**Data for Fe2Co2NiPd3 (P2/m): in-plane stress against biaxial strain in the (001) plane**

For Fe2Co2NiPd3 (P2/m), the biaxial strain in the (001) plane is to be found at which the in-plane stress equals 2.6 GPa to within 0.6 GPa. The question is answered by calculations with PW91, using SIESTA. No settings other than -1.6, -0.8, +0.8 and +1.6 % were considered in the calculations.

The first run, at -0.8 %, gives -2.9 GPa. The next run used +0.8 %, which gave 2.9 GPa. This setting was chosen on the side indicated by physics, since more stretching needs more tensile stress and the preceding value was too low. The deviation from the target is within the tolerance. The search was therefore closed.